To find the biaxial strain in the (0001) plane that gives BaAl2B2O7 (R32) a birefringence of -0.088 (within 0.003), I ran VASP with PBEsol at several settings. Keep in mind that the settings are limited to -3, -1.5, 0, +1.5 and +3 %.

The starting point was -1.5 %, which gave -0.072. That is too high. One run doesn't tell which way to go, so I ran a second one at +1.5 %. It gave -0.101. A straight line through the two latest results hits the target near +0.2 %. The nearest setting is 0 %, and there the result was -0.087. This lies within the tolerance of the target. The search took three runs.